The task is to find which of 10 crystals of three elements has a band gap of 2.13 eV, within 0.10 eV. For this, the band gap of one candidate after another is calculated with B3LYP, using VASP 6.6.1. The structures were not relaxed in these calculations. They had already been relaxed with PBE. Each candidate has a known mean atomic mass, and these values are listed in the following table.

| candidate | mean atomic mass (u) |
|---|---|
| BaSnO3 (cubic perovskite) | 60.8 |
| KNa3Se2 (P-4m2) | 44.3 |
| TaSbO4 (Cmmm) | 61.1 |
| GaIn3As4 (P-43m) | 89.2 |
| ZrHfO4 (Pban) | 55.6 |
| GaIn5P6 (P3m1) | 69.1 |
| Sc2GeTe4 (I-4m2) | 96.1 |
| ZrTiS4 (P2_1/m) | 44.6 |
| Al2InN3 (Cm) | 35.1 |
| ZrSn3O8 (P2) | 47.9 |

Earlier results for crystals of three elements show that those with a higher mean atomic mass mostly have a smaller band gap. This is used to guide the choice of the next candidate. First, KNa3Se2 is calculated, and a value of 3.31 eV is found. This result is too high, so a crystal with a higher mean atomic mass is chosen next: TaSbO4, whose mean atomic mass is 61.1 u. It gives 2.25 eV. A higher mean atomic mass should bring the value down, so GaIn5P6 is chosen, with 69.1 u. Its result is 1.43 eV. The search ends without a match. From the results obtained so far and the rule used to guide the search, the wanted crystal is expected to have a mean atomic mass between 61.1 u and 69.1 u, but none of the untried candidates falls in that range. The closest result, 2.25 eV, was obtained for TaSbO4.